For ZrHf2TiO8 (Pm), the question is at which strain along [001] under uniaxial stress the volume per atom reaches 10.815 Å³, within 0.007 Å³. Calculations with PET-OMAD-S+D3(BJ) in UPET 0.3.1 answer it one run at a time. Only the following settings can be computed: -3.6, -2.4, -1.2 and 0 %.

The search opens at 0 %, with a result of 10.829 Å³. With the current result too high, physics offers a clear hint: stretching a crystal usually gives it more volume. Following that hint, the search moves to −1.2 %, which gives 10.796 Å³. No available setting hits the target. The neighbouring settings −1.2 % and 0 % bracket 10.815 Å³, yet both results miss it by more than the tolerance allows. The nearest is 0 %, which gives 10.829 Å³, and a linear estimate between them places the target at roughly −0.5 %.